# Setting the density of Si2Ge9Sn (Cm) through the strain along [010] under uniaxial stress

The strain along [010] under uniaxial stress is sought at which the density of Si2Ge9Sn (Cm) reaches 4.69 g/cm³, within 0.01 g/cm³. This is answered by calculations with optB88-vdW in CP2K. Available settings: 0, +1.5, +3 and +4.5 %. No other settings can be run.

The first run is made at +1.5 %. It gives 4.64 g/cm³.

0 % is chosen next. The reason is that the current value is too low and stretching a crystal usually lowers its density. The run at 0 % gives 4.69 g/cm³. The target of 4.69 g/cm³ is therefore reached within the tolerance. The search stops here.